At what pressure does HfAlWC (P-6m2) reach a mean nearest-neighbour distance of 2.321 Å, within 0.001 Å? I addressed this with a series of PBEsol calculations in VASP. Calculations can be carried out only at the following settings: 0, 2, 4 and 8 GPa.

My first run used 8 GPa and gave a value of 2.308 Å. It is known that pressure usually brings the atoms closer together. As my value so far was too low, I moved to 4 GPa, where the calculation gave 2.321 Å. The result agrees with the target within the tolerance, and the search was complete after two runs.